### The volume per atom of crystals of three elements: a search for a given value

Of 12 crystals of three elements, the aim was to identify one with a volume per atom of 16.89 Å³, to within 0.30 Å³. The volume per atom was obtained with HSE12s+SOC in the unnamed code, candidate by candidate. The following table lists the known mean atomic mass of each candidate.

| candidate | mean atomic mass (u) |
|---|---|
| Ti2AlRu3 (P4/mmm) | 71.0 |
| In4AuPd (P4/mmm) | 127.1 |
| MgV2O6 (C2/m) | 24.7 |
| MgAs2O6 (C2/m) | 30.0 |
| AlRu3Mo2 (P4/mmm) | 87.0 |
| Nb4Se3S (P-6m2) | 80.1 |
| NbBiO4 (P2/c) | 61.0 |
| Ta2AlRu3 (P4/mmm) | 115.3 |
| NbTlO4 (P2/c) | 60.2 |
| NbInO4 (P2/c) | 45.3 |
| AlRu3W2 (P4/mmm) | 116.3 |
| In4NiPd (P4/mmm) | 104.1 |

Among crystals of three elements, earlier results had shown that a higher mean atomic mass was mostly accompanied by a larger volume per atom. I used this to choose the next candidate.

The search began with NbBiO4, which gave 13.02 Å³. Since the result was too low, the next candidate was chosen with a higher mean atomic mass. This was In4NiPd (104.1 u), which gave 20.57 Å³. The last two results, joined by a straight line, pointed to a mean atomic mass of about 83.1 u. The nearest remaining candidate, Nb4Se3S with 80.1 u, gave 16.93 Å³. This was the crystal that had been sought, and the search ended there.